**The biaxial strain in the (0001) plane at which Li2TaNbO6 (R3) reaches a target density**

For Li2TaNbO6 (R3), we search for the biaxial strain in the (0001) plane that gives a density of 5.28 g/cm³ within 0.02 g/cm³. The calculations use PBE in SIESTA. Calculations are possible at 0, +1.5, +3 and +4.5 % and at no intermediate or further settings.

At 0 %, the first run yields 5.54 g/cm³. So far the result is too high, and stretching a crystal usually lowers its density. The search therefore continues with +1.5 % and obtains 5.40 g/cm³. A linear estimate from the last two runs places the target near +2.8 %. We run at +3 %, the closest setting available, and obtain 5.27 g/cm³. The result meets the target within the tolerance, and the search stops after three runs.